The task is to find the thickness of a film with (110) faces that brings the electron affinity of CdS (zinc blende) to 4.1 eV, within 0.1 eV. Each run is an HSE06@PBE calculation in GPAW 26.7.0. Structure relaxation was done separately, with PBEsol. Only the settings 6.2, 10.3, 14.4 and 18.6 Å are open to us.

First run: at 18.6 Å, the result is 4.4 eV. The search starts at the edge of the range of settings. That first value is already too high. So every remaining candidate lies on one side. Next comes 14.4 Å. The result is 4.3 eV. The last step helped but fell short. Going on to 6.2 Å gives 3.8 eV. One result at 6.2 Å and one at 14.4 Å enclose the target. The next setting, 10.3 Å, lies in between. It yields 4.1 eV. The target was 4.1 eV. This result lies within the tolerance, so we stop after four runs.